Finding the strain along [100] under uniaxial stress that gives MoSi2 (I4/mmm) a chosen phonon-limited resistivity at 300 K

Let's find the strain along [100] under uniaxial stress at which the phonon-limited resistivity at 300 K of MoSi2 (I4/mmm) hits 14.32 μΩ cm, within 0.06 μΩ cm. We use the unnamed code with PBEsol for each run. The list of possible settings is short: 0, +0.75, +1.5 and +2.25 %. Nothing outside that list can be run.

First we try +1.5 %. The result is 15.03 μΩ cm. The result is too high, and we need a second point to know which way to move. At 0 % we get 14.32 μΩ cm. This result is close enough to the target of 14.32 μΩ cm, which ends the search.